Out of 9 crystals that contain magnesium, I looked for one with a minimum direct gap of 3.43 eV, within 0.06 eV. Each candidate was calculated in turn using revPBE in ABINIT. Prior to the calculations reported here, each structure was relaxed with PBEsol. The following table lists the known mean atomic mass of each candidate.

| candidate | structure | mean atomic mass (u) |
|---|---|---|
| Mg2ZrTiO6 | I4/m | 28.4 |
| Mg2OsH6 | Fm-3m | 27.2 |
| Mg3CdO4 | Pm-3m | 31.2 |
| MgZnO2 | P3m1 | 30.4 |
| Mg4Te3Se | P-4m2 | 69.9 |
| MgZnO2 | P4/mmm | 30.4 |
| MgAlGaO4 | Imma | 26.4 |
| MgZnO2 | P-6m2 | 30.4 |
| MgHg4S5 | I-4m2 | 98.7 |

Previous results indicate that, for crystals that contain magnesium, those with a higher mean atomic mass tend to have a smaller minimum direct gap. I used this to select the candidates.

For the first candidate, MgZnO2 (P3m1), the minimum direct gap is 1.88 eV.

As this is too low, a crystal with a lower mean atomic mass was needed, and MgAlGaO4, at 26.4 u, gives 4.09 eV.

Since the result is too high, I moved to Mg2ZrTiO6, whose mean atomic mass is higher at 28.4 u, and this gives 2.83 eV.

Since the result is too low, I moved to Mg2OsH6, whose mean atomic mass is lower at 27.2 u, and this gives 3.39 eV.

This lies close enough to the target of 3.43 eV, so the search ended with this crystal after four runs.